Which biaxial strain in the (001) plane gives CaCdO2 (P4/mmm) the wanted minimum direct gap

The question is at which biaxial strain in the (001) plane the minimum direct gap of CaCdO2 (P4/mmm) reaches 0.981 eV, within 0.006 eV. I answered it with PBE calculations in SIESTA. The setup allows runs at 0, +1.2, +2.4 and +3.6 % and at no other settings.

Run one, at 0 %: 1.032 eV. With the first run at the limit of the range giving a value that was too high, every remaining setting lies on one side of it. Next in line was +1.2 %, which gave 1.006 eV.

A linear estimate through the last two runs gives about +2.4 %. +2.4 % is the nearest setting there, with 0.977 eV. The result is within the tolerance. The search is finished after three runs.